At which biaxial strain in the (0001) plane does the volume per atom of SrCeO3 (P3m1) come to 15.049 Å³, within 0.020 Å³? Calculations with r2SCAN in the unnamed code answer this. Keep in mind that calculations are possible at -3, -2, -1 and 0 % only.

The first run, at 0 %, gives 15.340 Å³. So far the result is too high, and it is known that stretching a crystal usually gives it more volume. The search therefore continues with -1 % and obtains 15.202 Å³. Next, a linear estimate from the last two runs gives about -2.1 %, so the run is made at -2 %. It gives 15.058 Å³. Since this is within the tolerance, no further runs are needed. In total the search took three runs.